**ZnCd2Cl6 (single layer): biaxial strain in its plane required for a given band gap**

Task: find the biaxial strain in its plane that brings the band gap of ZnCd2Cl6 (single layer) to 3.929 eV (tolerance 0.008 eV). Method: LDA, program: FLEUR. Runs can be carried out at 0, +1.2, +2.4 and +3.6 % and at no other setting.

The search begins at 0 %, where the value is 4.075 eV. The first run used a setting at one end of the range, and its value was too high. Only settings on one side remain, so the next run uses +1.2 %. It gives 4.046 eV.

Since the last step fell short, +3.6 % is tried next. The result is 3.925 eV. The deviation from the target 3.929 eV is within the tolerance. The search ends here.